The task is to identify, from 10 films that contain zinc, a crystal whose electron affinity equals 3.5 eV within 0.1 eV. I proceed candidate by candidate, calculating the electron affinity with PBEsol in GPAW.

The following table summarises the band gap of each candidate, taken from calculations carried out earlier.

```
candidate          crystal structure                    film  band gap (eV)
ZnSiO3(100)                     C2/m                  17.6 Å           1.48
ZnO(110)                 zinc blende                   8.0 Å           1.21
Zn2PI(11-20)                     R3m                   4.0 Å           2.61
MgZn3S4(11-20)                  P3m1                   3.8 Å           3.20
Mg3ZnO4(110)                  P4/mmm                  10.6 Å           2.46
Zn2SiO4(110)                   I-42d                   9.9 Å           2.24
ZnCd2Te2Se(11-20)               P3m1                   4.4 Å           2.01
Mg3ZnSnO5(100)                     –  9 Å, Sn at the surface           0.78
MgZn2HgS4(11-20)                P3m1                   5.9 Å           2.22
Zn5Te4Se(100)                    I-4                   4.7 Å           1.95
```

My choice is guided by earlier results for films that contain zinc, in which those with a larger band gap mostly show a smaller electron affinity.

A first calculation, for Mg3ZnO4(110), gives 2.4 eV.

This is too low, so I turned to a crystal with a smaller band gap: Zn5Te4Se(100), whose band gap is 1.95 eV. It gives 3.6 eV.

I stop here, since this crystal meets the target of 3.5 eV.